# Strain along [010] under uniaxial stress as a control on the volume per atom of ScInN2 (Cm)

This section traces a search for the strain along [010] under uniaxial stress at which the volume per atom of ScInN2 (Cm) equals 11.643 Å³, within 0.007 Å³, based on PET-MAD-S 1.6+D3(BJ) calculations performed in UPET. Calculations are available only at the following settings: -2.25, -1.5, -0.75 and 0 %.

The first run, at 0 %, gives 11.791 Å³. The current value is too high, and the physics offers a clear guide here: stretching a crystal usually gives it more volume. Following this, the search turns to -1.5 %, where the value is 11.692 Å³.

The last two runs, joined by a straight line, point to roughly -2.24 %. At -2.25 %, the closest setting available, the value is 11.643 Å³. That result is close enough to the target, so no further runs are needed. In total the search took three runs.

For reference, all of these runs are collected in the following table in the order they were made.

```
strain (%)  volume per atom (Å³)
0                         11.791
-1.5                      11.692
-2.25                     11.643
```